This entry records the search for the pressure at which the lattice parameter b of Al3Cu2Pt (Fmm2) reaches 8.3143 Å, within 0.0040 Å. Each run is an r2SCAN calculation performed in VASP. Calculations are available only at the following settings: 0, 1.5, 3 and 4.5 GPa.

The first run, at 0 GPa, gives 8.3665 Å. So far the result is too high. It is known that pressure usually shortens the lattice parameters. The search therefore moves to 1.5 GPa, which yields 8.3398 Å. A linear estimate based on the last two results places the target near 2.9 GPa. The closest setting that can be used is 3 GPa, and it yields 8.3159 Å. With this result inside the tolerance, the search is complete after three runs.